### Finding a match for a given median optical transition energy in crystals that contain germanium

Task: find which of 10 crystals that contain germanium has a median optical transition energy of 10.30 eV, within 0.20 eV. The median optical transition energy is calculated for one candidate at a time, with HSE06 in VASP.

Earlier runs already give the minimum direct gap for all candidates. See the table.

```json
[
  {"candidate": "MgBe3Ge4P8 (C2)", "minimum direct gap (eV)": 1.857},
  {"candidate": "Sc2Ge2O7 (C2/m)", "minimum direct gap (eV)": 6.412},
  {"candidate": "GeSiO3 (cubic perovskite)", "minimum direct gap (eV)": 3.514},
  {"candidate": "TiGeO4 (I-4)", "minimum direct gap (eV)": 6.345},
  {"candidate": "TiGeO3 (cubic perovskite)", "minimum direct gap (eV)": 3.175},
  {"candidate": "MgGe2SeS2 (I4/mmm)", "minimum direct gap (eV)": 0.879},
  {"candidate": "GeSnO3 (cubic perovskite)", "minimum direct gap (eV)": 3.533},
  {"candidate": "ZrGe2SnO6 (P4/mmm)", "minimum direct gap (eV)": 2.847},
  {"candidate": "MgGeP2 (I-42d)", "minimum direct gap (eV)": 2.129},
  {"candidate": "GeCO4 (I-4)", "minimum direct gap (eV)": 7.517}
]
```

The choice follows a trend seen in earlier results. For crystals that contain germanium, those with a larger minimum direct gap mostly have a higher median optical transition energy.

MgGeP2 is calculated first and gives 5.39 eV. Too low, so we look for a larger minimum direct gap. TiGeO4 has 6.345 eV. It gives 10.29 eV. That matches the target of 10.30 eV. This is the crystal sought.